## Which of the crystals of space group I-42d has the wanted band gap

One candidate at a time, r2SCAN calculations in VASP give the band gap of 11 crystals of space group I-42d, until one reaches 1.7 eV within 0.1 eV. The geometries come from an earlier relaxation with PBEsol. For every candidate, the mean atomic mass is known in advance:

| candidate | mean atomic mass (u) |
|---|---|
| SnO2 | 50.2 |
| GaInN2 | 53.1 |
| CdSnSb2 | 118.7 |
| GaAlN2 | 31.2 |
| CdSnP2 | 73.3 |
| CdSnAs2 | 95.2 |
| ZnSnP2 | 61.5 |
| GeSnSb2 | 108.7 |
| CuBTe2 | 82.4 |
| AlAgS2 | 49.7 |
| AlAgSe2 | 73.2 |

For crystals of space group I-42d, previous calculations show a trend: as the mean atomic mass rises, the band gap mostly falls. A higher mean atomic mass therefore suggests a smaller band gap.

Starting with CdSnSb2, we obtain a band gap of 0.0 eV.

The last value is too low. A lower mean atomic mass points to CuBTe2, at 82.4 u, which gives 1.3 eV.

A straight line through the last two results puts the target at a mean atomic mass of about 71.2 u. Of the remaining candidates, AlAgSe2 comes nearest, with 73.2 u, and it gives 1.7 eV.

Its value matches the target of 1.7 eV within the tolerance, so this is the crystal the search looked for.